Goal of this workflow: among 9 crystals that contain phosphorus, find one whose density is within 0.090 g/cm³ of 5.184 g/cm³. The candidates are calculated one at a time in SIESTA at the LDA level.

The table below lists the mean atomic mass of each candidate, which is already known.

```
candidate,mean atomic mass (u)
Ga2In3As4P (Imm2),81
GaB3P2N2 (Imm2),24
BaMg2P2 (P-3m1),50
AlB4PN4 (R3m),16
Al2PN (R3m),25
In4B3P7 (Cm),51
GaIn5P6 (P3m1),69
SrCaPI (Pmm2),71
In3AsP2 (I-4m2),80
```

Previous results for crystals that contain phosphorus show density mostly increasing with mean atomic mass, so the candidates are chosen with that in mind. To begin, we calculate Al2PN and obtain 2.793 g/cm³. Too low, so we pick a candidate with a higher mean atomic mass. In3AsP2 has 80 u and gives 5.122 g/cm³. Since the value is within the tolerance, this is the crystal the search was meant to find.